## The mean nearest-neighbour distance of TaAl2Ni (I4/mmm) as a function of pressure: locating the target

For TaAl2Ni (I4/mmm), we are looking for the pressure that gives a mean nearest-neighbour distance of 2.7266 Å within 0.0010 Å. Each run is an optB88-vdW calculation in SIESTA. Runs are only possible at 0, 1.5, 3, 4.5 and 6 GPa.

At 0 GPa, the starting point, the result is 2.7556 Å. Our current value is too high, and pressure usually brings the atoms closer together. That tells us which side to search, so the next setting was 3 GPa, giving 2.7402 Å. A linear estimate from the last two runs points to about 5.6 GPa. The nearest available setting is 6 GPa, and it gives 2.7269 Å. This is close enough to the target of 2.7266 Å, and we stop after three runs.